The aim is to find the pressure at which BP (wurtzite) has a density of 3.077 g/cm³, to within 0.007 g/cm³. Each trial setting is calculated with PBEsol using Quantum ESPRESSO 7.5. Runs are available at 0, 2, 4 and 8 GPa and at no other settings.

The search opens with a run at 0 GPa, which gives 3.005 g/cm³. The value obtained so far is too low. Since pressure raises the density, the next run uses 4 GPa, which gives 3.073 g/cm³. That is within the tolerance, and the search stops here, after two runs in total.